Which pressure gives Zr3HfO8 (I-42m) a minimum direct gap of 6.163 eV, within 0.005 eV? We answer this with HSE06@PBE calculations in GPAW. The calculations start from crystal structures that PBEsol has already relaxed. The answer has to come from a fixed set of settings, because runs are possible only at 0, 3, 6 and 12 GPa.

We begin at 0 GPa, which gives 6.197 eV. Our first choice is the setting at one end of the range, and the result is too high. Only one side is left to search. We continue with 6 GPa, which gives 6.150 eV.

The last two runs, joined by a straight line, put the target at about 4.3 GPa. We take 3 GPa as the nearest setting and find 6.173 eV. The search ends without a match. Between the neighbouring settings 3 GPa and 6 GPa the result crosses 6.163 eV, yet both miss the tolerance. 3 GPa gives the nearest value, 6.173 eV, and the crossing lies at about 4.3 GPa by linear interpolation.